We want the mean nearest-neighbour distance of Cu2AgSn (Amm2) at 2.6931 Å, within 0.0004 Å. Calculations with PET-MAD-S 1.6 in UPET tell us which biaxial strain in the (100) plane achieves this. The answer has to come from a fixed set of settings, because runs are possible only at -1.5, -0.75, 0, +0.75 and +1.5 %.

The first run, at +0.75 %, gives 2.6962 Å. The result is above the target. To find the direction, we run at +1.5 % as well, and obtain 2.6931 Å. The result matches 2.6931 Å within the tolerance, which ends the search.